For HfNbN2 (Imma), the pressure giving a density of 11.475 g/cm³, with a tolerance of 0.020 g/cm³, was searched for. The calculations were carried out at the PBEsol level using VASP 6.6.1. No runs can be carried out except at 0, 2.5, 5 and 10 GPa.

A first calculation was made at 0 GPa, yielding 11.396 g/cm³. A value that is too low has been obtained up to this point. Since pressure raises the density, the setting 5 GPa is selected next, and the result is 11.574 g/cm³. A linear estimate from the two most recent runs gives about 2.2 GPa. Since 2.5 GPa is the nearest available setting, it was used. The result was 11.486 g/cm³. The tolerance is met, and the search is concluded with three runs in total.